**Locating a crystal with a given Debye temperature among crystals that contain calcium**

The task is to find, among 13 crystals that contain calcium, one with a Debye temperature of 339 K within 20 K. Candidates are calculated one after another using PBE in SIESTA 5.4.2.

Each candidate is listed below together with its mean atomic mass, which is known in advance.

| candidate | structure | mean atomic mass (u) |
|---|---|---|
| BaSrCa2F8 | P2/m | 38.09 |
| CaPd5 | P6/mmm | 95.36 |
| SrCa3 | Cu3Au type | 51.96 |
| Sr2Ca2AsPBr2 | I4/mmm | 65.14 |
| Ca2AsH | P4/mmm | 39.02 |
| SrCaAsBr | P4/mmm | 70.63 |
| CaRuO3 | cubic perovskite | 37.83 |
| CaLiAlAg | F-43m | 45.47 |
| CaTiO3 | cubic perovskite | 27.19 |
| CaCu5 | P6/mmm | 59.63 |
| BaCa3 | Fm-3m | 64.39 |
| CaO | rock salt | 28.04 |
| CaCdPCl | Pmm2 | 54.73 |

Previous work on crystals that contain calcium shows that a higher mean atomic mass mostly comes with a lower Debye temperature, which gives us a sensible order in which to try the candidates.

The first candidate is CaRuO3, whose Debye temperature comes out at 538 K. The result is above the target, so we move to a crystal with a higher mean atomic mass. We choose CaCu5 (59.63 u), which gives 340 K. As this falls within the tolerance, the search ends with this crystal, after two runs in total.